The aim is to find the shear strain between [100] and [001] that gives Ba2CdS3 (Pnma) a minimum direct gap of 3.068 eV, to within 0.005 eV. We run calculations with HSE06@PBE in GPAW to find it. The crystal structures were relaxed with r2SCAN before these calculations. Only the following settings are possible for the runs: 0, +1.8, +3.6 and +5.4 %.

The first result, at 0 %, is 3.093 eV.

The search started at one end of the range, and the result was too high. That leaves only the settings on one side. I chose +1.8 % for the next run. The result was 3.071 eV.

So the target of 3.068 eV is met within the tolerance. It took two runs.